In this example we want to find the share of As replaced by Bi at which the lattice parameter a of InAs (zinc blende) comes to 6.57 Å, within 0.03 Å. We answer this with calculations using PBEsol in the unnamed code. Only 0, 25, 50, 75 and 100 % are available as settings for the runs, and any answer must be chosen from among them.

A first run at 100 % gives us 6.72 Å. Since the first run sat at the edge of the available settings and its value was too high, all remaining candidates lie on one side. Of these, 75 % comes next, and it gives 6.56 Å. The result lies within the tolerance, which means the search is finished. Reaching 6.57 Å took two runs.